## Selecting one of the crystals of three elements by its maximum zone-centre phonon frequency without LO shift

The question here is which of 9 crystals of three elements has a maximum zone-centre phonon frequency without LO shift of 260.6 cm⁻¹, to within 30.0 cm⁻¹. I calculated the maximum zone-centre phonon frequency without LO shift of the candidates one after another with PET-OMat-S+D3(BJ), using UPET.

The mean nearest-neighbour distance of every candidate is known from earlier calculations and is given in the following table.

\begin{tabular}{lrr}
\hline
candidate & structure & mean nearest-neighbour distance (Å) \\
\hline
MgMn2O8 & P-3m1 & 1.64 \\
InB3N4 & Imm2 & 1.52 \\
ZrSnS4 & P2/m & 2.56 \\
CaTiO3 & cubic perovskite & 2.09 \\
Pt4SeS7 & P3m1 & 2.40 \\
In8Se5S3 & P3m1 & 2.62 \\
Rb3LiGe4 & Pnma & 2.95 \\
Sc2SeS2 & P-3m1 & 2.45 \\
Zr3Ge3N8 & R3 & 1.90 \\
\hline
\end{tabular}

Among crystals of three elements, a larger mean nearest-neighbour distance has in earlier calculations mostly gone together with a lower maximum zone-centre phonon frequency without LO shift, and I relied on this to choose the next candidate. My first calculation was for ZrSnS4, giving 332.1 cm⁻¹. The value exceeds the target. I therefore chose a candidate with a larger mean nearest-neighbour distance, namely In8Se5S3 (2.62 Å), and obtained 272.7 cm⁻¹. This matches the target of 260.6 cm⁻¹ within the tolerance, so the search ended here after two runs.